## A search by density among crystals that contain hafnium

Target: a density of 9.967 g/cm³, within 0.100 g/cm³. Candidates: 10 crystals that contain hafnium. Method: PET-OMat-S in UPET 0.3.1, one calculation at a time. The mean atomic mass of each candidate is already known:

| candidate | structure | mean atomic mass (u) |
|---|---|---|
| HfNiSi2Ge2 | F222 | 73.1 |
| Hf2P2S | P-3m1 | 90.2 |
| Sr2ZrHfN4 | C2/m | 62.6 |
| HfVO4 | I-4m2 | 48.9 |
| HfGe2 | Cmcm | 107.9 |
| BaSrHf2Au4Bi4 | R3m | 183.8 |
| HfCo2Si | P4/mmm | 81.1 |
| HfTi3C2N2 | Pmm2 | 46.8 |
| HfTa2Si6 | C222 | 78.8 |
| Zr2HfC | P6_3/mmc | 93.2 |

The choice rests on earlier results for crystals that contain hafnium. In these, the mean atomic mass and the density mostly rise together.

First candidate: HfVO4, giving 6.338 g/cm³. Since the result is too low, the next candidate has a higher mean atomic mass. This is BaSrHf2Au4Bi4, with 183.8 u. Its result: 10.258 g/cm³. The result is above the target. So the next pick is HfGe2, with a lower mean atomic mass of 107.9 u. It gives 9.899 g/cm³. This is the crystal that was sought.